Searching films with (010) faces that contain arsenic for a target electron affinity

The aim is to find, among 14 films with (010) faces that contain arsenic, a crystal whose electron affinity is 4.259 eV within 0.040 eV. We use HSE06@PBE in GPAW and calculate one candidate at a time. The structures used here come from an earlier relaxation with r2SCAN.

Here are the band gaps of the candidates, from calculations done before.

\begin{tabular}{lrrr}
\hline
candidate & crystal structure & film & band gap (eV) \\
\hline
Al4AsP3(010) & Cm & 9.8 Å & 1.69 \\
Al4GaAs5(010) & Cm & 4.0 Å & 2.58 \\
AlGa2As3(010) & Cmc2\_1 & 6.9 Å & 2.07 \\
AlIn2As3(010) & Imm2 & 6.3 Å & 1.10 \\
In4AsP3(010) & Cm & 4.2 Å & 2.62 \\
Ga3As2P(010) & Imm2 & 11.8 Å & 1.59 \\
Al5SbAs3P(010) & Cm & 8.1 Å & 1.82 \\
GaAlAs2(010) & Cm & 8.0 Å & 2.26 \\
AlGa4As5(010) & Cm & 8.1 Å & 1.72 \\
Al6SbAs3P2(010) & Cm & 18.2 Å & 1.98 \\
Al3Ga3Sb2As4(010) & Cm & 18.8 Å & 1.17 \\
Ga6As5P(010) & Cm & 11.9 Å & 1.55 \\
Ga3InAs2P2(010) & Cm & 6.0 Å & 1.02 \\
Al2GaAs3(010) & Imm2 & 12.1 Å & 1.71 \\
\hline
\end{tabular}

Among films with (010) faces that contain arsenic, a larger band gap has in earlier results mostly gone with a smaller electron affinity, and we use this to pick the next candidate.

Our first choice is Ga3InAs2P2(010), with a result of 4.548 eV. The result is above the target. Next is Ga6As5P(010), with a larger band gap of 1.55 eV, which gives 3.748 eV. A linear estimate from the last two results places the target near a band gap of 1.21 eV. The closest remaining candidate is Al3Ga3Sb2As4(010), with 1.17 eV. It gives 3.832 eV. The result is below the target. Next is AlIn2As3(010), with a smaller band gap of 1.10 eV, which gives 4.246 eV. So this is the crystal that matches the target of 4.259 eV, and the search ends.